The volume per atom of ZnCdTeSe (Pmm2) as a function of biaxial strain in the (100) plane: search for the target value

At which biaxial strain in the (100) plane does the volume per atom of ZnCdTeSe (Pmm2) come to 29.316 Å³, within 0.040 Å³? This is answered by PBE calculations carried out in VASP. Only -2.4, -1.6, -0.8 and 0 % are supported as settings for new runs.

The calculation at 0 % yields 29.597 Å³. It is known that stretching a crystal usually gives it more volume. With the current value too high, -0.8 % was therefore chosen next, and 29.322 Å³ was obtained. This is within the tolerance, and the search ends.